Using CP2K 2026.2 with PBE, a series of runs is made to locate the biaxial strain in the (0001) plane at which the density of LaRu3Si2 (P6/mmm) matches 8.300 g/cm³ to within 0.009 g/cm³. The available runs are restricted to -2.4, -1.6, -0.8 and 0 %.

A first calculation at -1.6 % returns 8.243 g/cm³. The value so far is too low. Since stretching a crystal usually lowers its density, the next setting lies on the side this indicates, and -2.4 % gives 8.298 g/cm³. That lies within tolerance of the target of 8.300 g/cm³, and the search stops after two runs.